Question: which of 13 crystals of four elements has a shear modulus of 66 GPa, within 2 GPa? The shear modulus is calculated for one candidate at a time with SevenNet-0 in SevenNet. Known values of the volume per atom, from earlier calculations, are as follows.

```
candidate           volume per atom (Å³)
MnCdSeS (Cm)                      26.012
NiPt2IrSi4 (Pm)                   14.425
GaInCu2O4 (Imm2)                  12.836
NaLaSn2O6 (Imm2)                  13.316
LuScSi2O7 (C2/c)                  12.289
Na2ZnGeO4 (C222_1)                14.117
Ta3Co3SiGe2 (P-6)                 13.973
GaCdCuS3 (Cc)                     21.291
CsRbCu2O4 (Amm2)                  21.714
Si2Ge3SnN8 (Pm)                   12.644
Sr2TiNbS6 (P4/mmm)                21.899
Co5Ni3Si3Ge5 (Pm)                 12.727
HgSnTeSe (Ima2)                   29.969
```

As earlier results for crystals of four elements show, a larger volume per atom usually means a lower shear modulus. Candidates are chosen with this in mind. Starting with NiPt2IrSi4 gives a shear modulus of 36 GPa. Since the result falls short, LuScSi2O7 is chosen for its smaller volume per atom of 12.289 Å³. Result: 64 GPa. That matches the target of 66 GPa, and the search ends after two runs.